### The volume per atom across crystals of space group C2/m and the search for a target value

The task is to find, among 14 crystals of space group C2/m, a crystal whose volume per atom is 14.8 Å³, within 0.2 Å³. Each candidate is calculated in turn with SevenNet-0 as implemented in SevenNet. For all candidates, the mean atomic mass is known in advance, as given in the following table.

| candidate | mean atomic mass (u) |
|---|---|
| Mg2As2O7 | 28.22 |
| La4InCuO8 | 61.57 |
| LaInCu2O4 | 55.60 |
| Al2InN3 | 35.13 |
| As4N3F3 | 39.87 |
| Mg3CdO4 | 31.17 |
| WP2 | 81.93 |
| YSc2N3 | 36.81 |
| HfZn3Al2Ga | 71.19 |
| LaZrFe4Si4 | 56.59 |
| Li2AlGaO4 | 21.82 |
| Na2MgGeO4 | 25.86 |
| YAlN2 | 35.98 |
| MgHfO3 | 50.16 |

For crystals of space group C2/m, earlier results indicate that the volume per atom is mostly larger when the mean atomic mass is higher. The search makes use of this. We start with MgHfO3, which gives 13.2 Å³. With the result below the target, we continue with La4InCuO8, whose mean atomic mass is higher at 61.57 u. It gives 15.3 Å³. A linear estimate from the last two results places the target near a mean atomic mass of 58.85 u. The closest remaining candidate is LaZrFe4Si4 (56.59 u), which yields 14.9 Å³. This value agrees with the target of 14.8 Å³ within the tolerance, so this crystal is the one looked for.